Finding a crystal with a given minimum direct gap among crystals of space group R-3m

The search covers 14 crystals of space group R-3m, with the goal of a minimum direct gap of 0.97 eV within 0.07 eV. One candidate at a time is calculated with LDA, run in Quantum ESPRESSO. The crystal structures used here had been relaxed beforehand with PBEsol.

For all candidates, the mean atomic mass is known in advance, as shown below.

```
candidate  mean atomic mass (u)
Ca6As3P                   49.62
Pb2SeS                   131.36
Sr2IN                     79.04
YAlN2                     35.98
NaCoO2                    28.48
YSc2Ga2N5                 38.83
LiGaO2                    27.17
InTlS2                    95.83
YSc2Al2N5                 30.28
YSc2In2N5                 47.85
CsNaH2                    39.48
ScTlSe2                  101.82
GaAlN2                    31.18
Sr2BrN                    67.29
```

Previous work on crystals of space group R-3m indicates that a higher mean atomic mass usually accompanies a smaller minimum direct gap. This relation helps decide which candidate to try next.

We begin with Pb2SeS, for which the calculation gives 0.15 eV. The result lies below the target, so the next choice is ScTlSe2, with a lower mean atomic mass of 101.82 u. This gives 0.89 eV. A straight line through the last two results puts the target at a mean atomic mass of about 98.63 u. Of the crystals left, InTlS2 comes nearest (95.83 u), and it gives 0.93 eV. The value of 0.93 eV for InTlS2 satisfies the target of 0.97 eV, and the search is complete after three runs.